Of 11 crystals that contain antimony, one is sought whose maximum zone-centre phonon frequency without LO shift is 225 cm⁻¹, within 8 cm⁻¹. Runs use PBE+D3 in SIESTA 5.4.2, one candidate after another. The volume per atom of every candidate is already known from earlier calculations. The values are these.

```
candidate            volume per atom (Å³)
GaSb (zinc blende)                   29.8
AlGaSbP (P3m1)                       25.0
Sb2TeSeS (R3m)                       28.1
Sb2Te3 (R-3m)                        33.1
GaInSb2 (R3m)                        32.9
BiSbTe2Se (R3m)                      31.9
AlGa2InSb4 (P3m1)                    31.3
LiSbSe2 (P4/nmm)                     24.2
Bi2Sb2Te3Se3 (C2/m)                  31.2
AlGaIn2Sb4 (Cm)                      32.8
Sb2IBrO2 (P4mm)                      22.1
```

Earlier results suggest a rule for crystals that contain antimony. Those with a larger volume per atom mostly show a lower maximum zone-centre phonon frequency without LO shift, and the next candidate is picked accordingly. For BiSbTe2Se, the first candidate, the maximum zone-centre phonon frequency without LO shift is 170 cm⁻¹. Too low. The next candidate should have a smaller volume per atom, so Sb2TeSeS (28.1 Å³) is tried. It gives 228 cm⁻¹. This is the crystal in question, and the search ends.